Among 11 crystals that contain lutetium, we look for one with a volume per atom of 10.24 Å³, within 0.40 Å³. The volume per atom is calculated for one candidate at a time with PBE in VASP.

The following table shows the mean atomic mass of each candidate, a property available before the search begins.

```
candidate	structure	mean atomic mass (u)
LuY2ClO4	P4/mmm	56.53
LuCo9Si4	I4/mcm	58.41
LuTiFe11C	Imm2	60.65
LuMnPb4	P2/m	176.45
Lu2O3	Ia-3	79.59
LaLuY2O6	P3m1	58.77
LaLuAl2O6	P4/mmm	46.38
LuTiFe11	Imm2	64.39
LuCo2SiGe	I4mm	78.71
LuSbPNF2	Pm	63.28
CaLuAl4Ge4	P2/m	61.35
```

Earlier results for crystals that contain lutetium show that those with a higher mean atomic mass mostly have a larger volume per atom as well. This trend guides the choice among the candidates.

Starting with LuTiFe11C, we find a volume per atom of 12.29 Å³.

The result is above the target. Turning to a crystal with a lower mean atomic mass, we pick LaLuAl2O6 (46.38 u) and get 10.50 Å³.

That result lies within the tolerance, which makes this crystal the one being sought. The search ends after two runs.